Target: a minimum direct gap of 3.52 eV for AlAs (zinc blende), to within 0.01 eV, by varying the biaxial strain in the (111) plane. Calculations were done with B3LYP in PySCF. Relaxation of the structures had been done with PBEsol ahead of these runs. Only -2, -1, 0, +1 and +2 % can be used as settings for the runs.

At +2 % the result is 2.97 eV. Starting from an extreme setting gave a value below the target. That leaves only the settings on one side, and +1 % comes next, at 3.20 eV. Drawing a straight line through the last two results suggests about -0.4 %. The nearest setting we can use is 0 %, giving 3.43 eV. The result moved towards the target without reaching it. Going further, to -1 %, gives 3.50 eV. Since the last step did not go far enough, we went on to -2 %. It gives 3.53 eV. This is close enough to 3.52 eV, and the search ends after five runs.